Among 8 crystals of four elements, we searched for one with a transverse speed of sound of 1.326 km/s, within 0.090 km/s, calculating one candidate at a time with UPET 0.3.1 at the PET-OMat-S level. The following table lists the mean atomic mass, already known, for each of the candidates.

```
candidate           mean atomic mass (u)
Li2FeCoAs2 (P-4m2)                    46
Y2ScInN4 (P2/m)                       49
Hg5TeSe2S2 (C222)                    135
MgHgTeSe (Pmm2)                      108
ZrHf6C4N3 (R3m)                       89
YHfNbAl (Pmm2)                        97
Cd5Hg3Se4S4 (R3m)                    100
Al3GaSb2As2 (Fmm2)                    68
```

In earlier results for crystals of four elements, crystals with a higher mean atomic mass mostly had a lower transverse speed of sound, which guides the selection here.

A first calculation for ZrHf6C4N3 gives 3.653 km/s. Being too high, this led us to a candidate with a higher mean atomic mass, namely MgHgTeSe (108 u), for which the calculation gives 1.566 km/s. With the result above the target, we turned to Hg5TeSe2S2, whose mean atomic mass of 135 u is higher, and found 1.412 km/s. As this value agrees with 1.326 km/s within the tolerance, this is the crystal sought, and the search ends here.